The aim was to find the biaxial strain in the (0001) plane at which the volume per atom of Zn2GeSnO6 (R3) came to 10.40 Å³, within 0.03 Å³. The runs used PBE in CP2K. Only a fixed set of settings was available for the simulations: -4.5, -3, -1.5 and 0 %.

At -3 %, the starting point, the result was 10.59 Å³. With the current value too high, the search drew on a basic fact: stretching a crystal usually gives it more volume. Following it, the next run was made at -4.5 % and gave 10.41 Å³. The value was within the tolerance of the target, which ended the search after two runs.